## Ti (fcc): control of the Drude plasma energy by variation of the biaxial strain in the (111) plane

The aim is to identify the biaxial strain in the (111) plane for which the Drude plasma energy of Ti (fcc) equals 5.908 eV to within 0.010 eV. This is addressed by calculations with VASP at the optB86b-vdW level. Only the settings -0.8, 0, +0.8 and +1.6 % could be sampled in the runs.

The search is started at -0.8 %, which yields 6.050 eV.

A value that was too high was obtained at the extreme setting used first, so that only one side of the range was left to be searched. The calculation with 0 % gave 5.959 eV.

A straight line through the last two results reaches the target at about +0.45 %. The nearest available setting, +0.8 %, gives 5.905 eV.

This is within the tolerance of the target, 5.908 eV, and the search was ended after three runs.